Let's find which biaxial strain in the (001) plane brings the c-axis lattice thermal conductivity at 300 K of AlAs (zinc blende) to 75.03 W/(m K), within 0.20 W/(m K). The calculations use PBEsol in VASP. The set of possible runs is limited to -1.5, -0.75, +0.75 and +1.5 %.

We start at -1.5 % and get 75.32 W/(m K). So the opening run was at the edge of the range, and it gave too high a value. There is no room to go further out, which means every remaining candidate is on one side. We take -0.75 % next and get 74.57 W/(m K). Here we run out of settings. The target, 75.03 W/(m K), falls between the results for -1.5 % and -0.75 %, which sit next to each other in the list, yet both miss the tolerance. The nearest is -1.5 % with 75.32 W/(m K), and a linear estimate between them puts the target at roughly -1.21 %.